## Searching crystals that contain zinc for a crystal with a target band gap

The task was to identify, among 10 crystals that contain zinc, a crystal with a band gap of 1.234 eV ± 0.090 eV. I calculated candidates one by one using LDA in Quantum ESPRESSO 7.5. All structures used here had first been relaxed with PBEsol. The table below lists the mean atomic mass of each candidate, which was already known.

```
candidate      structure  mean atomic mass (u)
BaZnO2            P3_121                  58.7
Ba3Sr3Zn2N6          P-6                  63.5
HfZn2        cubic Laves                 103.1
ZnSnP2             I-42d                  61.5
ZnHgSe2             P3m1                 106.0
ZnCd2SeS2           P3m1                  72.2
Mg2ZnO3           I4/mmm                  27.0
ZnCdSn2O6             R3                  51.1
ZnHgTeSe            P3m1                 118.1
MgZn3O4             P3m1                  35.6
```

Earlier results for crystals that contain zinc link the two properties: a higher mean atomic mass mostly means a smaller band gap. I pick the candidate accordingly.

Starting candidate: ZnCd2SeS2, result 0.463 eV. To bring the value up, I picked ZnCdSn2O6, with a lower mean atomic mass (51.1 u), and got 1.179 eV. This crystal is the one I was looking for.